For KCl (CsCl type), the thickness of a film with (110) faces is sought that gives an electron affinity of 0.762 eV to within 0.004 eV. Each setting is evaluated with PBE0@PBE in GPAW 26.7.0. The geometries come from an earlier relaxation with r2SCAN. Calculations are available only at 7.9, 10.6, 13.2 and 15.9 Å, so the question can be answered only for these settings.

A first calculation is made at 13.2 Å and gives 0.691 eV.

This is below the target, and a single run does not show in which direction to move, so a second run is made at 7.9 Å. It gives 0.761 eV. With this value inside the tolerance, no further runs are needed.